Finding the biaxial strain in the (001) plane that gives Nd2V2O7 (Fd-3m) the wanted volume per atom

This search concerns Nd2V2O7 (Fd-3m). We want the biaxial strain in the (001) plane at which its volume per atom is 12.025 Å³, within 0.040 Å³. All runs use PBEsol in VASP. Pick the setting from this list: -3, -1.5, 0, +1.5 and +3 %. Other values cannot be run.

The search starts at 0 %, with a result of 11.723 Å³. The current value is too low. Because stretching a crystal usually gives it more volume, the next setting is +1.5 %. This run gives 11.913 Å³. From the last two runs, a straight line points to about +2.4 %. We use +3 %, the nearest available setting. The result is 12.116 Å³. The target 12.025 Å³ lies between the results for +1.5 % and +3 %. These two settings are neighbours. Neither result is within the tolerance. The closest is +3 %, with 12.116 Å³. A straight line between the two results reaches the target at about +2.3 %.